Searching crystals of space group P3m1 for a wanted shear modulus

Goal: a shear modulus of 12.15 GPa, within 1.00 GPa, among 9 crystals of space group P3m1. Method: SevenNet-l3i5+D3(BJ) in SevenNet, applied to one candidate after another. For each candidate, earlier calculations provide the volume per atom. These values are collected below.

```
candidate    volume per atom (Å³)
MgHgS2                       24.1
HfSiC2                       13.3
AlIn3As4                     27.1
GaAlN2                       10.9
LuYO3                        13.0
ZnCd3Te2Se2                  30.1
Sn2I3Br                      38.6
SnSeS                        24.5
GeSeS                        20.3
```

Earlier results for crystals of space group P3m1 show a trend. Those with a larger volume per atom mostly have a lower shear modulus. We use this to guide the choice.

The first candidate is GeSeS. Its shear modulus comes out as 20.20 GPa. Too high. The next choice is MgHgS2, whose volume per atom is larger, at 24.1 Å³. Its result is 14.81 GPa. Linear estimate from the last two results: volume per atom about 26.0 Å³. Closest remaining candidate AlIn3As4 (27.1 Å³) gives 22.62 GPa. The rule of thumb does not hold for AlIn3As4. Its result moved away from the target. Clearly, the volume per atom is not the only factor. We are above the target. We pick a crystal with a larger volume per atom. That is ZnCd3Te2Se2, with 30.1 Å³, and it gives 12.20 GPa. This is the crystal we were looking for. Its result matches the target, 12.15 GPa.